### Search for the strain along [0001] under uniaxial stress that sets the Fermi velocity of BaSi2 (CdI2 type)

For BaSi2 (CdI2 type), the strain along [0001] under uniaxial stress is sought at which the Fermi velocity equals 5.682 ×10⁵ m/s to within 0.005 ×10⁵ m/s. Each run uses rSCAN in Quantum ESPRESSO. Structural relaxation was done separately, with r2SCAN, before these calculations. Calculations are available only at -2.4, -1.2, 0, +1.2 and +2.4 %.

The first run, at 0 %, gives 5.695 ×10⁵ m/s. The value is above the target. Since a single run gives no direction, a second run follows at -1.2 %, with 5.750 ×10⁵ m/s. The wrong direction was taken. At +1.2 %, on the other side, the value is 5.668 ×10⁵ m/s. Between the adjacent settings 0 % and +1.2 % the result crosses 5.682 ×10⁵ m/s, but neither run is within the tolerance. Of the two, 0 % comes closest with 5.695 ×10⁵ m/s. Interpolating linearly, the target would be reached near +0.6 %.